The volume per atom of CdGeP2 (I-42d) should come to 22.184 Å³, within 0.010 Å³. I searched for the strain along [100] under uniaxial stress that does this, using PBEsol in GPAW 26.7.0. Keep in mind that the settings are limited to -1.5, -0.75, 0, +0.75 and +1.5 %.

First I tried 0 %. The result was 22.167 Å³.

The value is too low. From physics, stretching a crystal usually gives it more volume. So the next run uses +1.5 %. The result is 22.265 Å³.

The runs at 0 % and +1.5 % bracket the target. Next was +0.75 %, in between. That gave 22.216 Å³.

I could not reach 22.184 Å³. The neighbouring settings 0 % and +0.75 % bracket it, but both results are outside the tolerance. 0 % is closest, with 22.167 Å³. A straight line between them crosses the target near +0.26 %.